The aim is to find the strain along [010] under uniaxial stress that brings the transverse strain of Pt3Ge2 (Cmcm) to 0.537 %, within a tolerance of 0.100 %. The calculations are carried out with PBEsol in GPAW. The accessible settings are limited to -2.4, -1.2, +1.2 and +2.4 %, and the answer is therefore confined to these values.

Starting at -2.4 %, the calculation yielded 1.022 %. Since the value so far is too high and a crystal that is stretched in one direction usually shrinks across it, the search continued with +1.2 %. This run gave -0.467 %. A linear estimate from the last two results places the target near -1.2 %. The run at -1.2 %, the closest setting available, gave 0.497 %. This result falls within the accepted tolerance around the target of 0.537 %. No further setting was tested.